# Screening crystals of space group Amm2 by longitudinal speed of sound

Using MACE-MPA-0 in MACE 0.3.16, we calculate the longitudinal speed of sound of 11 crystals of space group Amm2 one at a time until one reaches 3.3 km/s, within 0.2 km/s.

Earlier calculations give the volume per atom of each candidate:

| candidate | volume per atom (Å³) |
|---|---|
| BaSrTa2O6 | 13.873 |
| Zn2Cu4GeSnSe8 | 23.253 |
| ZnCoCu4Pb2Se8 | 24.267 |
| PtIr3Si2Ge2 | 14.526 |
| InCuSe2 | 25.430 |
| MgSnSeC | 20.874 |
| V3CN2 | 9.592 |
| VMnB2 | 8.575 |
| Co3PtSi4 | 11.997 |
| Al3GaSb2As2 | 26.452 |
| Ta3Nb3Zn4 | 16.721 |

Earlier results for crystals of space group Amm2 show that those with a larger volume per atom mostly have a lower longitudinal speed of sound. We use this to guide the choice. First we calculate PtIr3Si2Ge2, which gives a longitudinal speed of sound of 4.4 km/s. That is too high, so we turn to a crystal with a larger volume per atom: MgSnSeC, with 20.874 Å³. It gives 4.8 km/s. The value for MgSnSeC departs from the target, against expectation. We keep in mind that the volume per atom is only a guide, and go on. We need a lower value, so we choose InCuSe2, with a larger volume per atom of 25.430 Å³. Its result is 3.5 km/s. With this crystal the search is complete after three runs, since it is the one we are looking for.